## A screen of films that contain sodium by electron affinity

The search covers 13 films that contain sodium, looking for an electron affinity of 3.68 eV with a tolerance of 0.10 eV. Each candidate is calculated separately with PBEsol in VASP 6.6.1.

Earlier calculations provide the band gap of all candidates, as summarized below.

<table>
<tr><th>candidate</th><th>crystal structure</th><th>film</th><th>band gap (eV)</th></tr>
<tr><td>KNaI2(11-20)</td><td>R-3m</td><td>7.1 Å</td><td>3.2</td></tr>
<tr><td>NaN3(100)</td><td>C2/m</td><td>14.8 Å</td><td>4.1</td></tr>
<tr><td>NaI(110)</td><td>rock salt</td><td>11.3 Å</td><td>3.2</td></tr>
<tr><td>Na3PS3O(001)</td><td>–</td><td>14 Å, O at the surface</td><td>2.4</td></tr>
<tr><td>NaLiY2Se4(010)</td><td>C2/m</td><td>10.1 Å</td><td>1.4</td></tr>
<tr><td>KNa2SbS4(001)</td><td>I-42m</td><td>11.7 Å</td><td>2.2</td></tr>
<tr><td>Na3SbS4(001)</td><td>I-43m</td><td>14.2 Å</td><td>2.0</td></tr>
<tr><td>NaCoF4(010)</td><td>Cmmm</td><td>7.1 Å</td><td>0.3</td></tr>
<tr><td>NaLi5P2(11-20)</td><td>P3m1</td><td>4.3 Å</td><td>0.7</td></tr>
<tr><td>Na4Ag2S3(111)</td><td>–</td><td>11 Å, Ag at the surface</td><td>0.7</td></tr>
<tr><td>Na3AsS4(001)</td><td>I-43m</td><td>10.5 Å</td><td>1.8</td></tr>
<tr><td>NaLiS2(010)</td><td>C2/m</td><td>11.4 Å</td><td>1.1</td></tr>
<tr><td>NaScSi2O6(001)</td><td>C2/c</td><td>10.3 Å</td><td>2.4</td></tr>
</table>

The choice is guided by earlier results for films that contain sodium: in these, a larger band gap mostly comes with a smaller electron affinity.

First, Na4Ag2S3(111) is calculated, giving an electron affinity of 4.71 eV. A value that is too high calls for a larger band gap, so NaLiY2Se4(010), whose band gap is 1.4 eV, is calculated next, giving 3.30 eV. A linear estimate from the last two results places the target near a band gap of 1.2 eV. The closest remaining candidate is NaLiS2(010) (1.1 eV), which yields 3.66 eV. This crystal is the one sought, which ends the search after three runs.